Here the maximum zone-centre phonon frequency without LO shift of InAs (zinc blende) should come out at 206.5 cm⁻¹, within 0.6 cm⁻¹. The unknown is the biaxial strain in the (110) plane. We search for it with AM05 runs in SIESTA. The available settings are 0, +1, +2 and +3 %. No others can be run.

We start at 0 %. The result is 211.6 cm⁻¹. Starting at an extreme setting gave a value that was too high. Only one direction is now open. The next run uses +2 % and returns 204.6 cm⁻¹. On a straight line through the last two results, the target lies at about +1.5 %. At +1 %, the nearest available setting, we get 207.5 cm⁻¹. No setting meets the target. The settings +1 % and +2 % are neighbours, and 206.5 cm⁻¹ falls between their results. Both miss the tolerance. The nearer is +1 %, with 207.5 cm⁻¹. Linear interpolation puts the target at roughly +1.3 %.